Locating the pressure at which La2MgS4 (spinel) reaches a set minimum direct gap

At which pressure does the minimum direct gap of La2MgS4 (spinel) reach 2.60 eV, within 0.01 eV? We answer this with HSE06@PBE calculations in GPAW. All crystals entered the calculations in structures previously relaxed with PBEsol. The available runs cover 0, 1.5, 3 and 4.5 GPa and no other settings.

We start at 0 GPa and obtain 2.63 eV.
Run one was made at the edge of the available settings. Its value was too high, which leaves settings on one side only. Setting 1.5 GPa comes next and gives 2.60 eV.
With this, the target is met and the search is complete.